Searching crystals of space group P3m1 that contain phosphorus for a target minimum direct gap

Among 10 crystals of space group P3m1 that contain phosphorus, the crystal with a minimum direct gap of 1.022 eV, within 0.050 eV, was searched for by calculating candidates individually with PBE+D3(BJ) in GPAW. All calculations were carried out on structures relaxed beforehand with PBE. The following table gives the known mean atomic mass of each candidate.

```
candidate  mean atomic mass (u)
Al2InAsP2                 50.94
Al2GaAsP2                 43.43
GaBP2                     35.62
GaIn2AsP2                 72.71
Al3SbAsP                  51.43
Al3As2P                   43.63
AlB2AsP2                  30.91
GaIn2P3                   65.38
AlGa2P3                   43.23
AlGa2AsP2                 50.55
```

In previous work on crystals of space group P3m1 that contain phosphorus, crystals with a higher mean atomic mass were found for the most part to have a smaller minimum direct gap. This observation informed the order in which candidates were examined. The first candidate, Al3SbAsP, gave a minimum direct gap of 0.589 eV. To raise the value, a candidate with a lower mean atomic mass was selected. AlGa2P3, with 43.23 u, gave 1.496 eV. Linear estimation from the two most recent results points to a mean atomic mass of about 47.52 u. Among the remaining crystals, AlGa2AsP2, with 50.55 u, is closest and gave 1.250 eV. With the result above the target, the search moved to Al2InAsP2, whose mean atomic mass is higher at 50.94 u, and obtained 0.938 eV. The search was therefore concluded without a match. The results, taken together with the guiding rule, place the mean atomic mass of the sought crystal between 50.55 u and 50.94 u, whereas no remaining candidate lies in that interval. Of the crystals examined, Al2InAsP2 came nearest, with 0.938 eV.